## Finding the right biaxial strain in the (0001) plane for the minimum direct gap of SiSnC2 (P6_3mc)

For SiSnC2 (P6_3mc), we want a minimum direct gap of 2.72 eV (within 0.01 eV) and ask which biaxial strain in the (0001) plane gives it. Calculations with G0W0@PBE in VASP were used to find out. We did not relax the structures in this step. They had already been relaxed with PBE. The runs were limited to -2.4, -1.6, -0.8 and 0 %, so no other settings were available to us.

The run at 0 % comes out at 2.84 eV.

The value from the first run, at the extreme setting, was too high. With only one direction left to go, we moved on to -0.8 %. This run gave 2.83 eV.

The last step went the right way but not far enough, so we went on to -2.4 %. It gives 2.72 eV.

This meets the target of 2.72 eV within the tolerance, which ends the search.